Our question is which of 12 crystals of space group R-3m has an electronic permittivity of 2.22, allowing a tolerance of 0.20. We calculate the electronic permittivity with PBE in VASP, one candidate after another.

We can draw on earlier calculations here, since they give the minimum direct gap of every candidate. The table that follows summarizes them.

| candidate | minimum direct gap (eV) |
|---|---|
| CsKBr2 | 4.2 |
| LiCuCl2 | 2.0 |
| MgCdS2 | 1.5 |
| CaMgS2 | 3.5 |
| ZrSi5N8 | 1.6 |
| BaMgS2 | 2.5 |
| RbNaF2 | 5.6 |
| KNaF2 | 5.9 |
| Ba2TeO | 1.6 |
| CsNaF2 | 5.5 |
| KYS2 | 3.0 |
| Sr2NCl | 1.9 |

We can let earlier results guide the search. Among crystals of space group R-3m, those with a larger minimum direct gap have mostly shown a lower electronic permittivity. Our first choice is Sr2NCl. Its electronic permittivity turns out to be 4.68. To bring the value down toward the target, we pick a crystal with a larger minimum direct gap, namely CsKBr2 with 4.2 eV. It yields 2.52. The result is too high. Following our rule, we turn to CsNaF2, which has a larger minimum direct gap of 5.5 eV, and obtain 2.24. So this is the crystal we were looking for, with a result close enough to 2.22. The search took three runs.